Which of 9 crystals that contain carbon has a cohesive energy of 5.073 eV/atom, within 0.010 eV/atom? To answer this, candidates are calculated one after another using RPA@HF in VASP. Note on method: the structures were relaxed with r2SCAN+rVV10 ahead of, and independently of, the calculations reported here.

Each candidate's mean atomic mass is known beforehand and is given in the table below.

| candidate | structure | mean atomic mass (u) |
|---|---|---|
| CO2 | Cmce | 14.67 |
| CO2 | P4_2/mnm | 14.67 |
| MgBeC4 | Cmmm | 13.56 |
| CS2 | rutile | 25.38 |
| Mg3BeC8 | Immm | 14.83 |
| CO2 | Pbcn | 14.67 |
| MgC2 | rutile | 16.11 |
| BeC2 | rutile | 11.01 |
| CO2 | rutile | 14.67 |

The choice is guided by earlier results for crystals that contain carbon, in which a higher mean atomic mass usually accompanies a lower cohesive energy.

Starting with MgC2 gives a cohesive energy of 4.977 eV/atom.

This is too low, so a crystal with a lower mean atomic mass comes next: Mg3BeC8, whose mean atomic mass is 14.83 u. It gives 4.950 eV/atom.

The rule of thumb fails for Mg3BeC8, whose result lies further from the target, so the mean atomic mass cannot be all that matters. The search continues from here. Since the result is below the target, MgBeC4 is chosen next for its lower mean atomic mass of 13.56 u. Its result is 5.076 eV/atom.

This is the crystal that was sought, and the search ends here.